Screening indium-doped crystals for a target substitution energy

Out of 12 indium-doped crystals, the goal is one with a substitution energy of 0.879 eV, within 0.080 eV. Candidates are calculated one after another with PBE in VASP 6.6.1.

Earlier calculations give the following changes in volume per atom for the candidates:

| candidate | crystal structure | defect | change in volume (%) |
|---|---|---|---|
| SrHfSb2Te2 | P4mm | In-doped, cell of 24 atoms | 0.7 |
| Si5GeN8 | Pm | In-doped, cell of 28 atoms | 4.9 |
| Li4ZnH3N3 | Imm2 | In-doped, cell of 44 atoms | 5.8 |
| HfNiSn | half-Heusler | In-doped, cell of 24 atoms | 0.3 |
| HgTe | P3_121 | In-doped, cell of 24 atoms | -2.3 |
| Cd6SeS5 | P3m1 | In-doped, cell of 36 atoms | 1.1 |
| AlNiCuAg | F-43m | In-doped, cell of 32 atoms | 1.8 |
| Zr2AlN | P6_3/mmc | In-doped, cell of 32 atoms | 0.9 |
| MgHg4S5 | R3m | In-doped, cell of 30 atoms | 0.8 |
| LiAg | R-3m | In-doped, cell of 32 atoms | 1.4 |
| GaAlAs2 | R3m | In-doped, cell of 28 atoms | 1.5 |
| CaBe2Ge2 | P4/nmm | In-doped, cell of 30 atoms | 1.5 |

What helps in picking candidates is that, for indium-doped crystals, earlier results mostly pair a larger change in volume per atom with a higher substitution energy.

The calculation for In-doped CaBe2Ge2, the first candidate, gives 0.702 eV. The result is below the target, so I moved to a crystal with a larger change in volume per atom, namely In-doped AlNiCuAg (1.8 %). That gives 0.874 eV. So this crystal is the one, found after two runs.